Target: a density of 4.945 g/cm³ for SrGaGeH (P3m1), give or take 0.010 g/cm³. The setting to find is the biaxial strain in the (0001) plane. Calculations are done with MS2 in GPAW 26.7.0. The available settings are 0, +1, +2 and +3 %. There are no runs at any other setting.

At +3 %, the result is 4.815 g/cm³.

Current value: too low. The physics says that stretching a crystal usually lowers its density, so the next setting is +1 %, and it yields 4.946 g/cm³. So +1 % is the answer, with 4.946 g/cm³. We needed two runs.